In this section I try to find which of 11 crystals of four elements has an effective hole mass of 1.076 mₑ to within 0.060 mₑ, calculating the effective hole mass of one candidate after another with r2SCAN in the unnamed code. The minimum direct gap of each candidate is already known from earlier calculations and is listed in the table below.

| candidate | minimum direct gap (eV) |
|---|---|
| AlGa2InP4 (Amm2) | 1.7 |
| HfSi2SnO8 (Cmmm) | 3.6 |
| ZnCdHgTe3 (Imm2) | 0.6 |
| Al2Ga3Sb4As (Imm2) | 0.7 |
| YAl2InN4 (P-42m) | 2.3 |
| Ga3In4AsP6 (Cm) | 1.2 |
| Zn3GaInO6 (R3m) | 1.6 |
| SrCaCd4P4 (C2/m) | 1.3 |
| BaNa2SiSe4 (I-42m) | 2.7 |
| Al3GaInAs5 (R3m) | 0.9 |
| LaHfNO2 (Imma) | 2.7 |

Since earlier results for crystals of four elements show that a larger minimum direct gap generally comes with a larger effective hole mass, this was used as a guide in the search. Starting with SrCaCd4P4, the effective hole mass comes out as 0.211 mₑ. As this is too low, a crystal with a larger minimum direct gap was needed, so BaNa2SiSe4 (minimum direct gap of 2.7 eV) came next and gave 1.023 mₑ. This meets the target of 1.076 mₑ within the tolerance, so the search ends with this crystal after two runs.